The search described below seeks the strain along [001] under uniaxial stress at which PdPtSi2 (Pmc2_1) has a volume per atom of 14.836 Å³, within 0.010 Å³, with every run done with PBEsol in GPAW 26.7.0. Runs are available at -2, -1, 0, +1 and +2 % and at no other settings, which means the setting in question can only be one of these.

The initial run is made at -2 % and gives 14.675 Å³. It is known that stretching a crystal usually gives it more volume. With the current value too low, this pointed the search toward -1 %, and the run there gave 14.726 Å³. From a straight line through the last two runs, the target should be reached at about +1.2 %. The next run is therefore made at +1 %, the nearest setting available, and gives 14.830 Å³. This satisfies the tolerance, and the search is complete.